# Finding the biaxial strain in the (001) plane that gives RuB2 (Pmmn) a chosen maximum zone-centre phonon frequency without LO shift

For RuB2 (Pmmn), what biaxial strain in the (001) plane gives a maximum zone-centre phonon frequency without LO shift of 789.18 cm⁻¹ within 5.00 cm⁻¹? Calculations with r2SCAN, done in VASP, will tell us. Runs were not possible at arbitrary settings. We could use 0, +0.8, +1.6 and +2.4 % and no others.

The first run, at 0 %, gives 833.07 cm⁻¹. We started at the edge of the range of settings. That result was too high, which left only the settings on one side as candidates. Of these, +1.6 % came next, with a result of 778.46 cm⁻¹. Since the target falls between what we got at 0 % and at +1.6 %, the next run is at +0.8 %, in between. The result is 805.32 cm⁻¹. We were not able to reach the target within the tolerance. It lies between the results for +0.8 % and +1.6 %, two neighbouring settings, and no setting exists between them. The best we can report is +1.6 %, with 778.46 cm⁻¹. A linear estimate places the target of 789.18 cm⁻¹ at about +1.28 %.

Here are the same runs again as a table, in the order in which they were made.

| strain (%) | max. phonon at Γ, no LO shift (cm⁻¹) |
|---|---|
| 0 | 833.07 |
| 1.6 | 778.46 |
| 0.8 | 805.32 |